For SiGe2C (R3m), we search for the pressure that gives a density of 4.91 g/cm³, within 0.03 g/cm³, using PBE as implemented in GPAW 26.7.0. We compute this quantity only at 0, 3, 6, 9 and 12 GPa.

The first run, at 0 GPa, gives 4.71 g/cm³.

The value so far is too low. Since pressure raises the density, the next run uses 6 GPa, which gives 5.08 g/cm³.

The straight line through the two most recent points crosses the target at roughly 3.2 GPa. Running at 3 GPa, as close as the settings allow, gives 4.89 g/cm³.

This result lies within the tolerance, and the search ends.